The task is to find the pressure that gives SrCaZr2O6 (Imm2) a change in volume per atom of -7.37 % within 0.30 %. Each run is an LDA calculation in ABINIT. Only 5, 10, 15 and 20 GPa are available as settings for the runs.

At 20 GPa, the first calculation gives -9.13 %.

The first result, taken at the outermost setting, was under the target. The search can only move one way from there, so 10 GPa followed, giving -5.09 %.

Linearly, the last two runs point to about 15.6 GPa. The nearest setting is 15 GPa, and the calculation there gives -7.21 %.

That meets the target within the tolerance, and the search ends there.